In this example we want to find the thickness of a film with (11-20) faces at which the mean nearest-neighbour distance of MgZnSe2 (R3m) comes to 2.437 Å, within 0.003 Å. We answer this with calculations using r2SCAN in the unnamed plane-wave code. Only 4.1, 8.3, 12.4 and 16.6 Å are available as settings for the runs, and any answer must be chosen from among them.

At 16.6 Å, the starting point of the search, the result is 2.460 Å. Since the first run sat at the edge of the available settings and its value was too high, all remaining candidates lie on one side. Of these, 12.4 Å comes next, and it gives 2.453 Å. The value moved toward the target without reaching it, so we take a further step to 4.1 Å. The result is 2.401 Å. The target now lies between the results at 4.1 Å and 12.4 Å, so the next run is at 8.3 Å, which lies between them. It gives 2.437 Å. This is close enough to 2.437 Å to count as a match, so no further runs are needed. In total we made four runs.